Looking for the pressure that puts the elastic constant C44 of TiAl3 (I4/mmm) at 89.40 GPa to within 0.90 GPa, using PET-OMAD-S calculations in UPET. The available settings are limited to 0, 1.5, 3 and 6 GPa, and the answer must be sought among these.

At 6 GPa the first run comes out at 106.77 GPa.
Since the first run already used an extreme setting and its value was too high, the search can only move one way. 3 GPa is next and gives 99.98 GPa.
From a straight line through the two latest results, the target should be near −1.7 GPa. At 0 GPa, the closest option, the result is 89.55 GPa.
That matches 89.40 GPa within the tolerance. Search finished.